# Finding a crystal with a set band gap among crystals of space group C2

Goal: find among 13 crystals of space group C2 a crystal whose band gap is 1.764 eV, within 0.200 eV. Each candidate was calculated separately with mBJ in VASP. Structure relaxation had been done in advance, with PBEsol.

The table below gives the known mean atomic mass of each candidate.

| candidate | mean atomic mass (u) |
|---|---|
| GeSnO4 | 42.56 |
| Nb2ZnCdS7 | 53.46 |
| Al2GaIn4As7 | 79.10 |
| TiGe2O6 | 32.12 |
| V2AuSbO7 | 48.42 |
| In6BiSbAs2P2 | 102.62 |
| Y2TaNbO8 | 48.30 |
| HfZnSi2O7 | 37.46 |
| Si3SnO8 | 27.58 |
| SiGeSn2O8 | 38.84 |
| Si3Ge2SnN8 | 32.88 |
| Si2Ge3PbN8 | 42.38 |
| ScGaSi2O7 | 25.71 |

The choice followed earlier results for crystals of space group C2, in which a higher mean atomic mass was mostly accompanied by a smaller band gap.

A first calculation for GeSnO4 gave 4.661 eV.

This was too high, so a crystal with a higher mean atomic mass came next: Al2GaIn4As7, whose mean atomic mass is 79.10 u. It gave 1.273 eV.

This was too low, so a crystal with a lower mean atomic mass came next: V2AuSbO7, whose mean atomic mass is 48.42 u. It gave 1.799 eV.

So this was the crystal in question, found after three runs.